# Which of the phosphorus-doped crystals has the required change in volume per atom

We seek, among 14 phosphorus-doped crystals, a crystal whose change in volume per atom is 2.1 % to within 0.2 %. Each candidate is calculated in turn using GFN1-xTB in tblite 0.8.0. Values of distance to the site's neighbours for the candidates, known from earlier calculations, are given in the table.

| candidate | crystal structure | defect | mean distance to neighbours (Å) |
|---|---|---|---|
| Si3Ge4Sn3 | Cm | P-doped, cell of 30 atoms | 2.569 |
| Ga3InAs4 | P3m1 | P-doped, cell of 48 atoms | 2.450 |
| TaMo3S8 | P-6m2 | P-doped, cell of 36 atoms | 2.532 |
| BN | zinc blende | P-doped, cell of 54 atoms | 1.786 |
| Ti5C2N3 | C2/m | P-doped, cell of 30 atoms | 2.342 |
| WMoSe3S | Cm | P-doped, cell of 24 atoms | 2.462 |
| Si5GeSn2 | R3m | P-doped, cell of 48 atoms | 2.480 |
| SiC | P6_3mc | P-doped, −1.6% biaxial strain in the (0001) plane, cell of 32 atoms | 2.189 |
| Nb3S4 | P6_3/m | P-doped, cell of 28 atoms | 2.585 |
| Si2Sn | P-3m1 | P-doped, cell of 24 atoms | 2.526 |
| Sn | diamond | P-doped, cell of 32 atoms | 2.605 |
| Si3Ge7 | R3m | P-doped, cell of 40 atoms | 2.506 |
| Ge4Sn | R3m | P-doped, cell of 30 atoms | 2.462 |
| Si4SnC5 | P3m1 | P-doped, cell of 30 atoms | 2.203 |

The choice is guided by a trend seen in earlier results for phosphorus-doped crystals: a larger distance to the site's neighbours mostly comes with a smaller change in volume per atom.

The first candidate is P-doped Ge4Sn. Its change in volume per atom comes out as -1.6 %. The result falls short of the target. We therefore choose P-doped SiC, whose distance to the site's neighbours is smaller (2.189 Å), and obtain 2.0 %. The condition is satisfied, and the search is complete after two runs.